### Adjustment of the density of LiAgSnSb2 (P-4m2) by variation of share of Sb replaced by As

This section determines the share of Sb replaced by As required for LiAgSnSb2 (P-4m2) to reach a density of 5.43 g/cm³ within 0.01 g/cm³. All runs were performed in UPET at the PET-OMat-S level. Runs can be carried out at 0, 25, 50, 75 and 100 % and at no other settings.

Starting at 0 % gave 5.57 g/cm³. The first run was made at the extreme end of the available settings, and its result was too high. Only settings on one side therefore remain, and 25 % was taken next. It gave 5.54 g/cm³.

The change was in the right direction but insufficient, and 50 % was therefore tried next, yielding 5.48 g/cm³. From a straight line through the last two points, the target is expected at approximately 71 %, so the nearest available setting, 75 %, was used next, giving 5.43 g/cm³. This lies within the tolerance, and the search was completed.